This search covers 12 crystals of space group P-4m2 that contain phosphorus. The target is a formation energy of -0.132 eV/atom, within 0.030 eV/atom. SevenNet-l3i5 calculations in SevenNet 0.13.0 are run for one candidate at a time. The candidates and their volumes per atom, known from earlier calculations, are shown in the table below.

\begin{tabular}{lr}
\hline
candidate & volume per atom (Å³) \\
\hline
In4Sb3P & 33.95 \\
Ti4Ni3P8 & 13.29 \\
Ga4BiP3 & 23.56 \\
Ga4AsP3 & 21.47 \\
LiIn3P2Te2 & 29.99 \\
Al4AsP3 & 21.40 \\
GaAlP2 & 20.82 \\
CdGeP2 & 23.13 \\
In3AgP2Te2 & 30.52 \\
Zr4Ni3P8 & 15.26 \\
GaInP2 & 23.54 \\
AlInSbP & 28.19 \\
\hline
\end{tabular}

Earlier results indicate a rule for crystals of space group P-4m2 that contain phosphorus. Those with a larger volume per atom mostly show a higher formation energy. The search relies on this rule. The first candidate is Al4AsP3. Its formation energy comes out as -0.610 eV/atom. The value is below the target. The next candidate needs a larger volume per atom. LiIn3P2Te2 has 29.99 Å³ and gives -0.436 eV/atom. The target is higher than this result. A candidate with a larger volume per atom is therefore chosen. In4Sb3P, at 33.95 Å³, gives -0.130 eV/atom. This crystal fulfils the target of -0.132 eV/atom. The search is complete.